We look for the biaxial strain in the (110) plane that brings the mean nearest-neighbour distance of LaCuSeO (P4/nmm) to 2.4250 Å, allowing a deviation of 0.0004 Å. Each run uses r2SCAN+D3(BJ) in VASP. Calculations can only be carried out at the following settings: -1.5, -1, -0.5 and 0 %.

The search begins with a run at 0 %, which gives 2.4304 Å. It is known that stretching a crystal usually moves its atoms apart. Since the value so far is too high, this points the search toward −0.5 %, and that setting gives 2.4276 Å. From a straight line through the two latest points, the target should be near −0.96 %. At −1 %, the nearest possible setting, we get 2.4248 Å. This meets the target of 2.4250 Å within the tolerance, and the search ends.

For reference, all runs from this solution are collected here in the order they were carried out.

```
strain (%)  mean nearest-neighbour distance (Å)
0                                        2.4304
−0.5                                     2.4276
−1                                       2.4248
```